At which biaxial strain in the (001) plane does the Fermi velocity of TiCu2Au (P4/mmm) reach 2.77 ×10⁵ m/s, within 0.01 ×10⁵ m/s? PBEsol calculations in VASP are used to find out. Runs are available only at -3, -2, -1 and 0 %.

At 0 %, the starting point, the result is 2.59 ×10⁵ m/s.

With the first run at an end of the range and its result too low, the remaining candidates lie on one side. −2 % is run next and gives 2.77 ×10⁵ m/s.

The search is complete after two runs, since this value is within the tolerance.